### Elastic constant C44 among crystals of space group F-43m

The question considered here is which of 11 crystals of space group F-43m has an elastic constant C44 of 121 GPa, within 3 GPa. The elastic constant C44 is calculated for one candidate at a time with rigid-ion Morse in LAMMPS.

For each of the candidates, the volume per atom is already known from previous calculations and is shown below.

| candidate | volume per atom (Å³) |
|---|---|
| TiSiO4 | 20.02 |
| BaSrZrGeO6 | 12.95 |
| ZnCr4CoO8 | 10.48 |
| TiGeO4 | 22.02 |
| BaSrTiSnO6 | 13.08 |
| GeSnO4 | 24.68 |
| Mg4ZrSnO8 | 11.94 |
| CaCr4CoO8 | 11.42 |
| MgAl4CoO8 | 9.38 |
| Mg4SiGeO8 | 10.04 |
| TiNi4SiO8 | 10.06 |

Among crystals of space group F-43m, a larger volume per atom has generally gone together with a lower elastic constant C44 in earlier results, and the search makes use of this.

For BaSrZrGeO6, the first candidate, the calculation yields 111 GPa.

This is too low, so a crystal with a smaller volume per atom is taken next: ZnCr4CoO8, whose volume per atom is 10.48 Å³. It gives 95 GPa.

Against the expected tendency, ZnCr4CoO8 lies further from the target. Evidently the volume per atom does not determine the result alone. The search proceeds. A smaller volume per atom is called for, as the last value was too low. For MgAl4CoO8, with a volume per atom of 9.38 Å³, the calculation gives 122 GPa.

For MgAl4CoO8 the result, 122 GPa, is within the required tolerance. The search is complete after three runs.